The question was at which biaxial strain in its plane the electron affinity of Bi2TeSe2 (single layer) would come to 4.70 eV, with a tolerance of 0.02 eV. Calculations with r2SCAN in GPAW 26.7.0 were used to answer it. The crystal structures had been relaxed beforehand with LDA. Calculations were possible only at -1.6, -0.8, 0, +0.8 and +1.6 %, so the search was restricted to these settings.

Starting at -0.8 %, the calculation returned 4.46 eV. Because the value was too low and one run could not tell the direction, the next run was placed at 0 %. It gave 4.57 eV. Drawing a straight line through the last two results gave about +0.95 % for the target. The run at +0.8 %, the nearest possible setting, gave 4.69 eV. With this result inside the tolerance, the search was complete after three runs.

The table below lists all runs described above, in the order in which they were made.

| strain (%) | electron affinity (eV) |
|---|---|
| -0.8 | 4.46 |
| 0 | 4.57 |
| 0.8 | 4.69 |